Which of 13 films with (110) faces has an electron affinity of 1.191 eV, within 0.100 eV? The electron affinity is calculated for one candidate at a time with PBE0@PBE in GPAW. The crystal structures had been relaxed beforehand with a different method, PBEsol. Previous calculations supply the band gap for all candidates. They are listed below.

```
candidate        crystal structure                    film  band gap (eV)
Na2BrCl(110)                P4/mmm                  14.4 Å           6.60
MgSiN2(110)                  I-42d                   8.1 Å           4.56
CdS(110)               zinc blende                   4.2 Å           3.77
AlGaInSb2P(110)             C222_1                   5.7 Å           1.83
In2Ge2O7(110)                 C2/m                  15.7 Å           4.12
NaC(110)                  I4_1/acd                   7.1 Å           5.32
Y2Si2O7(110)                  C2/m                  16.1 Å           6.74
PbTe(110)                rock salt                  13.6 Å           1.80
Cd2As2O7(110)                    –  11 Å, O at the surface           4.48
SiCO4(110)                  C222_1                   4.4 Å           9.08
In2Se3(110)                   Imm2                  11.6 Å           2.64
BAs(110)               zinc blende                  13.5 Å           1.71
In2TeS(110)                 Pmn2_1                   7.8 Å           1.92
```

Among films with (110) faces, a larger band gap has in earlier results mostly gone together with a smaller electron affinity. The search draws on this tendency. We begin with PbTe(110), which gives 3.515 eV. The value lies above the target. A larger band gap is called for, and MgSiN2(110), at 4.56 eV, gives 2.053 eV. A straight line through the last two results puts the target at a band gap of about 6.19 eV. Among the remaining candidates, Na2BrCl(110) comes nearest with 6.60 eV, and it gives 1.259 eV. This meets the target of 1.191 eV within the tolerance. The crystal sought has been found after three runs.